**Finding a crystal with a given volume per atom among crystals that contain arsenic**

We have 12 crystals that contain arsenic. We want one with a volume per atom of 11.7 Å³, give or take 0.6 Å³. Each candidate is calculated separately with r2SCAN in VASP. Before starting, look at the mean atomic mass. The table gives it for all candidates.

| candidate | structure | mean atomic mass (u) |
|---|---|---|
| GaIn5As6 | P3m1 | 91.1 |
| Ba3As2S8 | P-3m1 | 62.9 |
| B3AsN2 | I-4m2 | 22.6 |
| Al3InAs2P2 | Pm | 50.9 |
| GaInAsP | Pmn2_1 | 72.6 |
| Cd2Si2Sb3As | C2 | 90.1 |
| ZnAsS | Pnma | 57.5 |
| Ca2As5P | Cm | 60.7 |
| V4AsPC2 | P-3m1 | 41.7 |
| AlIn5As2P4 | P3m1 | 72.9 |
| In4BSb4As | R-3m | 103.2 |
| Pd3PtAs8 | R-3 | 92.8 |

Earlier results for crystals that contain arsenic show a trend. Those with a higher mean atomic mass mostly have a larger volume per atom. We use this to guide our choice.

Our first choice is Al3InAs2P2. For it we obtain 22.9 Å³. This result is too high. So we pick a crystal with a lower mean atomic mass. We choose B3AsN2, whose mean atomic mass is 22.6 u. It gives 8.2 Å³. This falls short of the target. Next we look for a higher mean atomic mass. We take V4AsPC2, whose mean atomic mass is 41.7 u. It yields 11.4 Å³. This crystal is the one we wanted. The search ends after three runs.